**A target Young's modulus among crystals that contain rhenium**

The runs below search 11 crystals that contain rhenium for one with a Young's modulus of 75.15 GPa, within 2.00 GPa. Candidates are taken in turn, and each is calculated with PBE+D3(BJ) in the unnamed code.

Values of the formation energy for all candidates, taken from earlier calculations, appear in the following table.

```json
[
  {"candidate": "ReTeS", "structure": "R3m", "formation energy (eV/atom)": -0.097},
  {"candidate": "Re2TeSe3", "structure": "P-3m1", "formation energy (eV/atom)": -0.014},
  {"candidate": "Re2TeSe2S", "structure": "P3m1", "formation energy (eV/atom)": -0.100},
  {"candidate": "Re2SeS3", "structure": "P3m1", "formation energy (eV/atom)": -0.332},
  {"candidate": "ReWTeS3", "structure": "P3m1", "formation energy (eV/atom)": -0.529},
  {"candidate": "ReSeS", "structure": "R3m", "formation energy (eV/atom)": -0.265},
  {"candidate": "ReTeS", "structure": "P6_3mc", "formation energy (eV/atom)": -0.106},
  {"candidate": "ReW3Se8", "structure": "P-6m2", "formation energy (eV/atom)": -0.440},
  {"candidate": "ReTeS", "structure": "P-6m2", "formation energy (eV/atom)": -0.065},
  {"candidate": "NbReS4", "structure": "P-6m2", "formation energy (eV/atom)": -0.813},
  {"candidate": "ReMoS4", "structure": "Pmmn", "formation energy (eV/atom)": -0.724}
]
```

Among crystals that contain rhenium, earlier results indicate that a higher formation energy mostly goes with a lower Young's modulus, so the search was steered by the formation energy of each candidate. For ReSeS, the first crystal tried, the result is 70.70 GPa. Being below the target, this calls for a lower formation energy. The next candidate is therefore Re2SeS3, whose formation energy of −0.332 eV/atom leads to 76.22 GPa. With this the search ended, since this crystal meets the target of 75.15 GPa, after two runs in total.